# Locating the biaxial strain in the (111) plane at which AlAs (zinc blende) reaches a target strain normal to the plane

Calculations with r2SCAN in VASP determine the biaxial strain in the (111) plane at which AlAs (zinc blende) has a strain normal to the plane of 0.229 %, to within 0.050 %. The available settings are limited to -1, -0.5, +0.5 and +1 %.

The search begins at +0.5 %, with a result of -0.237 %.

The value is too low. Since a crystal that is stretched in a plane usually gets thinner across it, the next setting is -0.5 %, which gives 0.241 %.

This is within tolerance. The search ends.

Interpolation between runs puts exactly 0.229 % at about -0.475 %.